# Finding the pressure that gives Tl3PBr6 (Fm-3m) a chosen density

Here the task is to find the pressure that brings the density of Tl3PBr6 (Fm-3m) to 5.545 g/cm³, with a tolerance of 0.020 g/cm³. The runs are done with PBE in VASP. I can only run the calculation at 0, 0.5, 1 and 1.5 GPa, so I will restrict the search to these settings.

I begin at 0 GPa, which gives 5.169 g/cm³. Since the value is too low and pressure raises the density, I shift to 0.5 GPa. The result there is 5.310 g/cm³. The linear estimate from the last two runs is about 1.33 GPa. The nearest setting I can use is 1.5 GPa, and there I obtain 5.551 g/cm³. This is close enough to the target of 5.545 g/cm³, and the search ends after three runs.